Finding the thickness of a film with (001) faces that gives TiSi2 (Cmcm) a chosen density of states near the Fermi level

This search looks for the thickness of a film with (001) faces that gives TiSi2 (Cmcm) a density of states near the Fermi level of 0.71 states/eV per atom, to within 0.02 states/eV per atom. Each run is a PBEsol calculation in Quantum ESPRESSO. The possible settings are 3.6, 5.3, 7.1 and 8.9 Å. Values between them were not calculated.

At 7.1 Å, the first result is 0.46 states/eV per atom. This lies below the target. To find the direction, a run at 8.9 Å follows. It yields 0.35 states/eV per atom. The value moved away from the target. So 3.6 Å, in the other direction, is tried next. It gives 0.71 states/eV per atom. This is within the tolerance, and the search ended.